Goal: find the pressure at which Al7Cu (C2/m) has a volume per atom of 14.6 Å³ within 0.1 Å³, using PBEsol calculations in VASP. Runs are possible only at 0, 1.5, 3 and 6 GPa.

With 0 GPa as the starting point, the value is 15.4 Å³. It is known that pressure lowers the volume per atom. With the current value too high, that points to 3 GPa, and the run there gives 15.0 Å³. Drawing a straight line through the last two points puts the target near 6.0 GPa, so 6 GPa comes next and gives 14.6 Å³. The target of 14.6 Å³ is met within the tolerance, and the search is complete after three runs.

Each run named in the text is listed here, earliest first.

| pressure (GPa) | volume per atom (Å³) |
|---|---|
| 0 | 15.4 |
| 3 | 15.0 |
| 6 | 14.6 |